# The strain along a shortest lattice vector under uniaxial stress needed for a target mean nearest-neighbour distance in Sb2S3 (single layer)

Goal: find the strain along a shortest lattice vector under uniaxial stress that brings the mean nearest-neighbour distance of Sb2S3 (single layer) to 2.507 Å, give or take 0.001 Å. Method: PBEsol, code: VASP 6.6.1. The setup allows runs at -1.6, -0.8, 0, +0.8 and +1.6 % and at nothing in between.

The first run, at 0 %, gives 2.510 Å. The current result is too high. It helps to recall that stretching a crystal usually moves its atoms apart. Following that, we moved to -0.8 %, with a result of 2.507 Å. That is within the tolerance, so the search ends here.